Finding the strain along [11-20] under uniaxial stress that gives AlN (wurtzite) a chosen maximum zone-centre phonon frequency without LO shift

The task was to set the strain along [11-20] under uniaxial stress so that AlN (wurtzite) had a maximum zone-centre phonon frequency without LO shift of 712.2 cm⁻¹, within 0.7 cm⁻¹. Calculations with PBE in VASP 6.6.1 answered it. The available settings were -4.5, -3, -1.5 and 0 %. No others could be used.

The search began at 0 %, which gave 707.5 cm⁻¹.

The first run had used the setting at one end of the range. Its result was too low. Only settings on one side were left. The next was -1.5 %. It gave 711.8 cm⁻¹. The target was 712.2 cm⁻¹, and this result fell within the tolerance. The search ended.